Which of 13 crystals of space group P4/mmm has a Fermi velocity of 2.9 ×10⁵ m/s, within 0.1 ×10⁵ m/s? The Fermi velocity was calculated for one candidate at a time with PBEsol in GPAW 26.7.0. For each candidate, the volume per atom has already been calculated. These values are collected below.

| candidate | volume per atom (Å³) |
|---|---|
| TaRhIr2 | 14.539 |
| PdRu | 13.920 |
| TaIr2Mo | 15.049 |
| Ti3Co | 14.462 |
| Pt3Ru | 14.595 |
| Fe2PdRu | 13.118 |
| VZn2Ge | 13.761 |
| BaMnPd2 | 20.081 |
| In2SbN | 20.993 |
| NbCo2Rh | 12.538 |
| AlPbAsSe | 23.280 |
| Fe2CoRh | 12.104 |
| CoNiGe2 | 12.250 |

For crystals of space group P4/mmm, earlier results indicate that the Fermi velocity is mostly higher where the volume per atom is larger. The choice of candidates follows this tendency.

1. Starting with Fe2PdRu, the result is 2.0 ×10⁵ m/s.
2. The next candidate is Pt3Ru, selected for its larger volume per atom of 14.595 Å³, since the previous value was too low. Its result is 3.6 ×10⁵ m/s.
3. Linear estimate from the last two results: a volume per atom of about 13.949 Å³. The closest remaining candidate is PdRu, at 13.920 Å³. It gives 4.1 ×10⁵ m/s.
4. The result for PdRu does not follow the expected trend and moves away from the target. The volume per atom is therefore only a partial guide, and further candidates are considered. As the result exceeds the target, the search moves to a smaller volume per atom. The next candidate, VZn2Ge (13.761 Å³), yields 2.9 ×10⁵ m/s.

This crystal meets the target within the tolerance and is the one sought.